Among 10 crystals of space group P4/nmm, one with a Fermi velocity of 4.29 ×10⁵ m/s, within 0.06 ×10⁵ m/s, is sought. Calculations use PBE in SIESTA 5.4.2, for one candidate at a time.

The table below gives the mean nearest-neighbour distance of every candidate. These values come from earlier calculations.

| candidate | mean nearest-neighbour distance (Å) |
|---|---|
| WMo | 2.749 |
| CuMo | 2.581 |
| HfCd | 3.081 |
| AgMo | 2.713 |
| ZrCu | 2.725 |
| TiAu | 2.739 |
| TiAg | 2.866 |
| TiNi | 2.507 |
| TaMo | 2.776 |
| CuW | 2.598 |

Earlier results for crystals of space group P4/nmm show that those with a larger mean nearest-neighbour distance mostly have a higher Fermi velocity. This guides the choice of candidate. We start with TiAg. The calculated Fermi velocity is 4.06 ×10⁵ m/s. Too low. The next candidate should have a larger mean nearest-neighbour distance. HfCd, at 3.081 Å, gives 4.29 ×10⁵ m/s. This is the crystal that was sought.